Finding a crystal with a set minimum optical phonon frequency among crystals of space group P3m1 that contain nitrogen

We are looking among 15 crystals of space group P3m1 that contain nitrogen for one with a minimum optical phonon frequency of 75.35 cm⁻¹, to within 3.00 cm⁻¹. Each candidate is calculated separately with PET-OMAD-S in UPET 0.3.1. From earlier calculations we already know the bulk modulus of every candidate. Here they are:

| candidate | bulk modulus (GPa) |
|---|---|
| LuInN2 | 113.8 |
| Zr3Hf2TiN6 | 249.2 |
| HgGeAsN | 70.1 |
| Al2Ga4P3N3 | 112.8 |
| TaMoN | 276.4 |
| HgSnAsN | 66.2 |
| ScAlGa4N6 | 173.3 |
| TiVMoN3 | 299.2 |
| HfTi2TaN4 | 263.2 |
| Ta2Nb2CN | 227.1 |
| ZrTi2W3N6 | 309.8 |
| Ti2MoCN2 | 268.6 |
| ScGaN2 | 155.1 |
| Y3Sc2GaN6 | 180.0 |
| Zr3Hf2VN6 | 248.3 |

A useful guide for crystals of space group P3m1 that contain nitrogen: in earlier results, a higher bulk modulus mostly came with a higher minimum optical phonon frequency. We choose candidates with this in mind.

We start with HfTi2TaN4, which gives 49.88 cm⁻¹.

Below target, so we go to ZrTi2W3N6, whose bulk modulus is higher at 309.8 GPa. Result: 74.54 cm⁻¹.

That is close enough to 75.35 cm⁻¹, and this crystal is the one we were after.